The task is to find the pressure at which the volume per atom of Cs2NaLaCl6 (P4/mmm) reaches 26.89 Å³, within 0.30 Å³. This is answered by calculations with r2SCAN in VASP. The settings for which runs can be made are limited to 0, 2, 4, 6 and 8 GPa. Values between or beyond these cannot be calculated.

The first run, at 0 GPa, gives 33.63 Å³. The current value is too high. It is known that pressure lowers the volume per atom, so the search continues with 2 GPa, which yields 31.03 Å³. Taking the last two runs and assuming a straight line, the target is expected near 5.2 GPa. The nearest possible setting is 6 GPa, and it gives 28.07 Å³. A straight line through the last two runs reaches the target at about 7.6 GPa. The nearest available setting is 8 GPa, which gives 27.05 Å³. This result is acceptable within the tolerance, which ends the search.